The question here is at which biaxial strain in the (001) plane the mean nearest-neighbour distance of SrF2 (fluorite) reaches 2.5635 Å, within 0.0009 Å. I answer it with calculations using PBE in CP2K 2026.2. For reference, the settings that can be run are 0, +0.5, +1 and +1.5 %. Values in between cannot be computed directly.

Starting at +0.5 %, the calculation gives 2.5574 Å.

So far the result is too low. It is known that stretching a crystal usually moves its atoms apart. That points to +1.5 % as the next setting, and it gives 2.5691 Å.

Linearly, the last two runs point to about +1.02 %. The run at +1 %, as close as the settings allow, gives 2.5632 Å.

This lies within the tolerance of the target, so the search ends here.